Finding the pressure that gives TiMnO3 (R3c) a target change in volume per atom

The target is a change in volume per atom of -1.27 % for TiMnO3 (R3c), with a tolerance of 0.20 %. We vary the pressure and compute each setting with rigid-ion Morse in LAMMPS 22 Jul 2025. Runs are possible only at 2.5, 5, 7.5 and 10 GPa, and the search therefore stays within this set.

Starting at 10 GPa, we find -4.89 %. The first run uses the outermost setting and returns a value that is too low, so every remaining candidate lies on one side of it. The next run uses 5 GPa and gives -2.61 %. Drawing a straight line through the last two results, we expect the target at about 2.1 GPa. The run at 2.5 GPa, the nearest setting, yields -1.36 %. This is close enough to the target of -1.27 %, and the protocol ends after three runs.